**Choosing from crystals that contain tantalum by formation energy**

The question is which of 10 crystals that contain tantalum has a formation energy of −3.23 eV/atom, within 0.10 eV/atom. The formation energy is calculated with MACE-MPA-0 in MACE 0.3.16, one candidate at a time. Below is the mean atomic mass of each candidate, which is already known.

```
candidate,structure,mean atomic mass (u)
TaNbGa2Fe4,R-3m,80
TaCuO3,R-3c,58
Ca2TaBiO6,C2/m,57
ZrTi3TaN5,I4mm,49
Ca2ScTaO6,Amm2,40
Na2TaAsO6,R-3,40
Ta3Nb3C5N,Pm,75
TaNbSiC,Pmm2,78
La3Y3TaNbSe14,P1,94
Ta2Mo3,Fmmm,130
```

Earlier results for crystals that contain tantalum show that those with a higher mean atomic mass mostly have a higher formation energy. I used this to choose the candidates. I started with TaNbSiC. Its formation energy comes out as −0.20 eV/atom. That is too high, so the next candidate has a lower mean atomic mass: Ca2ScTaO6, at 40 u. It gives −3.22 eV/atom. This crystal is the one being sought, so the search ends after two runs.